For AlB2PN2 (P3m1), the biaxial strain in the (0001) plane that brings the strain normal to the plane to 0.5 % within 0.1 % was sought through calculations with r2SCAN in GPAW. Results can be obtained at -1.5, -0.75, +0.75 and +1.5 %, and at no other settings.

A first run was made at -0.75 % and gave 0.2 %. Because a crystal that is stretched in a plane usually gets thinner across it, a value that is too low indicates on which side the next setting should lie. Accordingly, -1.5 % was tried, with a result of 0.5 %. This result is within the tolerance, so the search was concluded.